The question was which of 11 crystals of space group P3m1 reaches a mean nearest-neighbour distance of 2.4448 Å within 0.0200 Å, and we answered it by calculating one candidate at a time with r2SCAN in GPAW. The candidates and their known mean atomic mass are as follows.

| candidate | mean atomic mass (u) |
|---|---|
| Ti3Al2W3C4 | 66.43 |
| YAlO3 | 32.78 |
| TiSi2C3 | 23.34 |
| Al2CuPt2 | 101.53 |
| RhPbAsP | 104.00 |
| ZnCd2Te2Se | 104.06 |
| AlInSbP | 73.63 |
| SiGe7 | 67.06 |
| B3AsP2 | 28.22 |
| MnFeNi | 56.49 |
| Pd3Pt2Si3Ge2 | 93.89 |

For crystals of space group P3m1, earlier results show a larger mean nearest-neighbour distance mostly where the mean atomic mass is higher, so this trend guides the search. For YAlO3, the first candidate, the mean nearest-neighbour distance is 1.9509 Å. As this falls short of the target, we moved to Pd3Pt2Si3Ge2, a crystal with a higher mean atomic mass (93.89 u), which gives 2.4609 Å. This is within the tolerance, so the crystal sought has been found after two runs.